The task is set for AlN (zinc blende). At which biaxial strain in the (111) plane does its in-plane stress come to −5.793 GPa, within 1.000 GPa? Calculations with PBE+D3(BJ)-ATM in the unnamed plane-wave code are used to answer this. Runs are possible only at -2, -1, +1 and +2 %.

A first run at +1 % gives 4.747 GPa. The present value is too high. The side to search is set by a known relation: more stretching needs more tensile stress. Accordingly −1 % is used. It yields −5.119 GPa. The target of −5.793 GPa is therefore reached within the tolerance. The search stops here.